# Searching crystals of space group P-3m1 for a target maximum zone-centre phonon frequency without LO shift

Which of these 14 crystals of space group P-3m1 comes to a maximum zone-centre phonon frequency without LO shift of 169.08 cm⁻¹, within 20.00 cm⁻¹? Each is calculated in turn with PET-OMat-S using UPET.

The table lists the bulk modulus of every candidate, taken from earlier calculations.

| candidate | bulk modulus (GPa) |
|---|---|
| Pd3Ir | 195 |
| HfWN2 | 309 |
| Al6NiCu2 | 96 |
| In3Ag2 | 53 |
| CuPdSn2 | 87 |
| Ti2NbN3 | 270 |
| CeAg2As2 | 75 |
| Co6Pd | 171 |
| MnCo2RuPb2 | 128 |
| MnCo2CuGe2 | 148 |
| HfTaAlC | 155 |
| FeNi2Pt | 200 |
| Fe2Ni9Pt | 184 |
| HfNb2CN2 | 233 |

Within crystals of space group P-3m1, earlier results link a higher bulk modulus to a higher maximum zone-centre phonon frequency without LO shift in most cases. This points the search to the next candidate.

We begin with MnCo2CuGe2. Its maximum zone-centre phonon frequency without LO shift comes out as 275.35 cm⁻¹.

This is too high, so a crystal with a lower bulk modulus is next: Al6NiCu2, with 96 GPa. It gives 301.30 cm⁻¹.

The calculation for Al6NiCu2 moved away from the target. The bulk modulus is therefore not the only guide, but the search goes on. Since the value exceeds the target, In3Ag2 follows, with a lower bulk modulus of 53 GPa. It yields 145.22 cm⁻¹.

The last two results, joined by a straight line, reach the target at a bulk modulus of about 60 GPa. Next comes CeAg2As2, the closest left at 75 GPa, which gives 170.63 cm⁻¹.

That settles the search: this crystal is the one wanted.